To find the biaxial strain in the (0001) plane at which Mo4Te2Se3S3 (P3m1) attains a density of 6.551 g/cm³, within 0.010 g/cm³, we performed a series of PBE+D3(BJ) calculations with VASP 6.6.1. Since runs are possible only at 0, +0.8, +1.6 and +2.4 %, the answer is restricted to these values.

An initial calculation at +1.6 % yields 6.632 g/cm³. It is known that stretching a crystal usually lowers its density. As the current result was too high, this pointed to +2.4 % as the next setting, and the run there gave 6.550 g/cm³. This is close enough to the target of 6.551 g/cm³ to fall within the tolerance, which ended the search.